### Looking for the biaxial strain in the (0001) plane that gives HfS2 (CdI2 type) the wanted band gap

We want the band gap of HfS2 (CdI2 type) at 0.98 eV, within 0.01 eV, and need the biaxial strain in the (0001) plane that gets us there. Method: PBE+D3(BJ), program: VASP. The available settings are limited to 0, +0.8, +1.6 and +2.4 %, and the answer must be sought among these.

First run at 0 %: 0.86 eV. Since the first run already used an extreme setting and its value was too low, the search can only move one way. +1.6 % is next and gives 0.95 eV. A straight line through the last two runs hits the target at about +2.13 %. The nearest available setting is +2.4 %, which gives 0.99 eV. That is within the tolerance, so the search stops here after three runs.